For LiAlSn2O6 (R3), we look for the biaxial strain in the (0001) plane that gives a density of 5.589 g/cm³ within 0.010 g/cm³. Each run is a calculation with rigid-ion Morse in LAMMPS 22 Jul 2025. Only the settings -1.2, 0, +1.2 and +2.4 % can be used in the calculations.

At 0 %, the calculation yields 5.779 g/cm³. It is known that stretching a crystal usually lowers its density. With the present value too high, the search therefore continues with +1.2 %, and the result is 5.687 g/cm³.

From the last two runs, a linear estimate gives about +2.5 %. The next run is made at +2.4 %, the setting closest to it, with the result 5.596 g/cm³. The result falls within the tolerance, and the search stops after three runs.